Using PBEsol in SIESTA 5.4.2, we calculate the minimum optical phonon frequency of 14 crystals of the Cu3Au type one at a time until one comes to 147 cm⁻¹, within 5 cm⁻¹. Before starting, we gather the bulk moduli of the candidates from earlier calculations, as shown in the table below.

| candidate | bulk modulus (GPa) |
|---|---|
| NaGe3 | 55 |
| NiPd3 | 218 |
| Mg3Pd | 67 |
| MgIn3 | 45 |
| LaIn3 | 57 |
| Cu3Pt | 199 |
| NaSn3 | 42 |
| La3Pb | 48 |
| TiNi3 | 224 |
| NaZn3 | 58 |
| YGa3 | 73 |
| TaCu3 | 184 |
| FeNi3 | 254 |
| ScGa3 | 86 |

Among crystals of the Cu3Au type, a higher bulk modulus has mostly gone together with a higher minimum optical phonon frequency in earlier results. This helps us decide which candidate to try.

1. Our first choice is FeNi3. Its minimum optical phonon frequency is 213 cm⁻¹.
2. Too high, so we move to a lower bulk modulus and try TaCu3 (184 GPa). Its result is 126 cm⁻¹.
3. From the last two results, a straight line reaches the target at a bulk modulus of about 201 GPa. We take Cu3Pt (199 GPa), the nearest remaining candidate, and get 144 cm⁻¹.

So this is the crystal in question, and no further candidates need to be checked.